# Mean nearest-neighbour distance across crystals of space group C2: a screening study

Among 14 crystals of space group C2, the search is for one with a mean nearest-neighbour distance of 2.556 Å within 0.040 Å, using AM05 calculations in SIESTA, one candidate at a time.

Each candidate's mean atomic mass, known beforehand, appears in the table below.

```
candidate     mean atomic mass (u)
Ga3In5Se8                    88.44
TaNb3N4                      64.46
Ti2SnO6                      34.49
MnCrP8                       35.47
Hf3WSi2                     129.25
VCrP8                        35.07
Al3GaTe2Se2                  70.48
Ta3WSi2                     130.48
In2CuAgSe2S2                 77.89
V2MnCdO7                     34.66
CoNiCu                       60.39
Nb3WSi2                      86.45
GaIn10Sn                    111.39
BaLaBiCl8                    69.89
```

Earlier results for crystals of space group C2 show that those with a higher mean atomic mass mostly have a larger mean nearest-neighbour distance, and this guides the choice. For Ti2SnO6, the first candidate, the mean nearest-neighbour distance comes out as 1.827 Å. Too low. Next comes Ga3In5Se8, whose mean atomic mass is higher, at 88.44 u, and its result is 2.665 Å. A straight line through the last two results puts the target at a mean atomic mass of about 81.42 u. Of those left, In2CuAgSe2S2 comes nearest (77.89 u), and it gives 2.417 Å. Linear estimation from the last two results suggests a mean atomic mass of about 83.80 u. With 86.45 u, Nb3WSi2 is the nearest candidate left. It yields 2.566 Å. Here the search stops, since this crystal meets the target within the tolerance.